This search covers 11 crystals of space group R3m. The target is a minimum direct gap of 0.756 eV, within 0.090 eV, and each candidate gets its own AM05 run in VASP 6.6.1. The structures were relaxed beforehand with PBE.

The table lists the known mean atomic mass of every candidate.

| candidate | mean atomic mass (u) |
|---|---|
| Al2In5As3P4 | 69.8 |
| NaBiSeS | 85.8 |
| Hf4SeS7 | 84.8 |
| AlGa2B2P5 | 34.3 |
| Mg2ZnGeO4 | 31.3 |
| Al3Ga4P7 | 41.2 |
| Sn4SeS7 | 64.9 |
| GaBAs2 | 57.6 |
| Si6GeC7 | 23.2 |
| GeTe | 100.1 |
| Si2GeN4 | 26.4 |

Earlier results for crystals of space group R3m show that a higher mean atomic mass mostly goes with a smaller minimum direct gap. This guides the choice. We calculate Hf4SeS7 first and get 0.502 eV. Below target. Al2In5As3P4 has a lower mean atomic mass, 69.8 u, and gives 0.262 eV. This breaks the rule of thumb: Al2In5As3P4 lands further from the target. The mean atomic mass is only a rough guide. The search goes on. Since the result is too low, the next candidate has a lower mean atomic mass: GaBAs2, at 57.6 u, giving 0.177 eV. GaBAs2 goes the wrong way, against the rule of thumb. The mean atomic mass alone does not decide the result. Since the result is too low, the next candidate has a lower mean atomic mass: AlGa2B2P5, at 34.3 u, giving 0.739 eV. The result meets the target of 0.756 eV, so this is our crystal.